For YbSi (Cmcm) I wanted the strain along [100] under uniaxial stress at which the density reaches 7.273 g/cm³, within 0.006 g/cm³. I searched for it with MACE-MPA-0 calculations in MACE 0.3.16. The settings are limited to -0.8, 0, +0.8 and +1.6 %, so any run has to use one of them.

My first run was at 0 %. It gave 7.356 g/cm³. The current value is too high. Stretching a crystal usually lowers its density, so I chose +0.8 % as the next setting. It gave 7.314 g/cm³. Following a straight line through the last two runs leads to about +1.58 %. The nearest available setting, +1.6 %, gave 7.271 g/cm³. Since this lies within the tolerance, no further runs were needed. The search took three runs in total.